Pb (fcc): the pressure is sought at which the Fermi velocity equals 14.39 ×10⁵ m/s within 0.04 ×10⁵ m/s. Runs use LDA in Elk. All crystal structures come from a prior relaxation with PBEsol. The available settings are limited to 0, 1, 2 and 4 GPa.

The first run, at 0 GPa, gives 14.15 ×10⁵ m/s.

The first run used the setting at one end of the range, and its value came out too low. That leaves only the settings on one side, so 1 GPa is tried next. It gives 14.38 ×10⁵ m/s. The target is 14.39 ×10⁵ m/s, and this result is within tolerance. The search ends after two runs.